### Looking for the right work function among films that contain bromine

The question is which of 12 films that contain bromine reaches a work function of 4.95 eV, give or take 0.06 eV. Each candidate gets its own PBEsol calculation in VASP.

Here is the mean nearest-neighbour distance of each candidate, from earlier calculations:

```
candidate           crystal structure                     film  mean nearest-neighbour distance (Å)
Ti2SnBrN3(110)                 P4/mmm                    6.5 Å                                 2.16
Sn2SbBr(11-20)                  P-6m2                    6.4 Å                                 2.94
Cs2Ag5Br7(110)                      –  14 Å, Cs at the surface                                 2.89
Al2Sn2IBrN4(100)                    –    7 Å, I at the surface                                 2.02
Sr3CaMg2P3Br3(110)                  –   9 Å, Mg at the surface                                 2.92
Al2Sn2BrN4Cl(100)                   –   7 Å, Cl at the surface                                 1.99
Cu2AsBr(11-20)                   P3m1                    3.5 Å                                 2.26
LiCrPBr(11-20)                   P3m1                    3.5 Å                                 2.39
Cu2SeBr(11-20)                    R3m                    3.9 Å                                 2.29
Sr3CaCd2P3Br3(110)                  –   9 Å, Cd at the surface                                 2.93
AlSnBrN2(100)                   I-4m2                    3.7 Å                                 1.95
Sr3CaZn2P3Br3(110)                  –   9 Å, Zn at the surface                                 2.93
```

Earlier results for films that contain bromine show that those with a larger mean nearest-neighbour distance mostly have a smaller work function. We can use that to guide the choice.

Our first calculation is for Sr3CaCd2P3Br3(110), and it gives 3.97 eV.

Since the result is below the target, we pick LiCrPBr(11-20) with its smaller mean nearest-neighbour distance of 2.39 Å. That gives 4.73 eV.

Fitting a straight line through the last two results, we'd want a mean nearest-neighbour distance of roughly 2.23 Å. Cu2AsBr(11-20) comes closest among the rest at 2.26 Å. It gives 4.92 eV.

So the search stops here: this crystal is the one, found after three runs.